This search goes through 9 crystals of four elements to find one with a mean nearest-neighbour distance of 2.84 Å within 0.03 Å. Candidates are calculated one by one using PBEsol in GPAW. Before starting, here is the mean atomic mass of every candidate, taken as known.

```
candidate,structure,mean atomic mass (u)
Ti4Al2CN,P-3m1,33.9
Zn3HgTe2S2,P3m1,89.5
PtPb3TeSe3,P4/mmm,147.6
Mg2CdGe3O6,Cm,39.6
ReMoTe2S2,Imm2,100.2
LiGa2AgSe4,I-4,71.3
RbKRhF6,F-43m,37.9
InCd2AuSe4,I-42m,106.6
FePb2TeSe2,P3m1,126.0
```

We can use a trend from earlier results here. For crystals of four elements, those with a higher mean atomic mass mostly also have a larger mean nearest-neighbour distance. For ReMoTe2S2, the first crystal we try, the result is 2.48 Å. The value is below the target, so we go to a higher mean atomic mass. PtPb3TeSe3, with 147.6 u, gives 2.92 Å. Fitting a straight line to the last two results gives a mean atomic mass of about 139.0 u. The best match left is FePb2TeSe2 (126.0 u), which comes out at 2.85 Å. Its value is close enough to 2.84 Å, which makes it the crystal we wanted. The search took three runs.